Target mean nearest-neighbour distance for RbMnCuS2 (I-4m2): search over biaxial strain in the (100) plane

At which biaxial strain in the (100) plane does the mean nearest-neighbour distance of RbMnCuS2 (I-4m2) come to 2.563 Å, within 0.001 Å? Calculations with PBEsol in GPAW are used to answer this. Runs can be performed at -1, -0.5, 0, +0.5 and +1 %, and at no other setting.

The first run, at 0 %, gives 2.565 Å. It is known that stretching a crystal usually moves its atoms apart. As the value was too high, the search moved to -1 %, and the result was 2.553 Å. The target lies between the results at -1 % and 0 %, so the next run is at -0.5 %, between the two. It gives 2.559 Å. Neither -0.5 % nor 0 % gives a result within the tolerance of the target value, although the target of 2.563 Å lies between their results and no setting lies between them. The best available result is 2.565 Å, at 0 %. By linear interpolation, the target would be reached near -0.17 %.